## Finding the biaxial strain in the (100) plane at which Tl5Te3 (I4/mcm) reaches the wanted volume per atom

We look for the biaxial strain in the (100) plane at which Tl5Te3 (I4/mcm) has a volume per atom of 30.99 Å³, within 0.07 Å³. All runs use PBEsol in VASP 6.6.1. Runs are possible only at -2, -1, 0, +1 and +2 %.

We start at -1 % and obtain 30.29 Å³.
It is known that stretching a crystal usually gives it more volume. With the value too low, the next setting is +1 %, and it gives 31.01 Å³.
This is close enough to the target, and the search ends after two runs.
An interpolation between the runs gives about +0.94 % for exactly 30.99 Å³.